The target was a surface energy of 1.04 J/m², within 0.03 J/m², among 8 films with (001) faces that contain copper. Calculations used PBEsol in VASP, one candidate at a time.

Earlier calculations had already given the mean nearest-neighbour distance for every candidate. These values are shown in the table.

\begin{tabular}{lrrr}
\hline
candidate & crystal structure & film & mean nearest-neighbour distance (Å) \\
\hline
CoCu2(001) & I4/mmm & 11.0 Å & 2.452 \\
AlGaCu2O4(001) & Pnnm & 7.3 Å & 1.842 \\
Al2CuAu(001) & P2\_1/m & 18.9 Å & 2.493 \\
Cu5Pt(001) & P2/m & 12.5 Å & 2.518 \\
Al4Cu(001) & Immm & 7.0 Å & 2.692 \\
MnCu2Sn(001) & Cmcm & 6.5 Å & 2.627 \\
Al2Cu(001) & Immm & 12.4 Å & 2.653 \\
Cu(001) & fcc & 8.9 Å & 2.493 \\
\hline
\end{tabular}

The search drew on earlier results for films with (001) faces that contain copper, in which a larger mean nearest-neighbour distance mostly coincided with a lower surface energy. The search began with Al2CuAu(001), which gave 1.60 J/m². Too high. A larger mean nearest-neighbour distance was sought, and Al2Cu(001), at 2.653 Å, gave 1.13 J/m². A straight line through the last two results put the target at a mean nearest-neighbour distance of about 2.684 Å. Of the remaining candidates, Al4Cu(001) came nearest (2.692 Å) and gave 1.05 J/m². This was the crystal sought, and the search for 1.04 J/m² ended after three runs.